We look for a formation energy of −1.6774 eV/atom, within 0.1000 eV/atom, among 12 crystals of space group Cmmm. Each candidate gets its own PBE calculation in CP2K.

We start from earlier calculations of the volume per atom. The table gives it for every candidate.

```
candidate   volume per atom (Å³)
TiW3                        16.1
V2GeO                       12.8
Ba2SrZr3O9                  15.1
Ta2Se5                      28.7
ZrTa                        20.2
Hf2AlGa                     18.7
SiGeSn2O8                   10.8
BaCaZr2O6                   14.6
MoTe2S9                     29.1
WMo3                        15.8
NbV                         16.0
TaSbO4                      14.0
```

Earlier work on crystals of space group Cmmm links volume per atom to formation energy. A larger volume per atom mostly comes with a higher formation energy. The choice of candidates follows this.

1. First comes V2GeO. The calculated formation energy is −0.7287 eV/atom.
2. Above target. We move to a smaller volume per atom and calculate SiGeSn2O8, at 10.8 Å³. This gives −1.6190 eV/atom.

The result matches the target within the tolerance. The search ends with this crystal after two runs.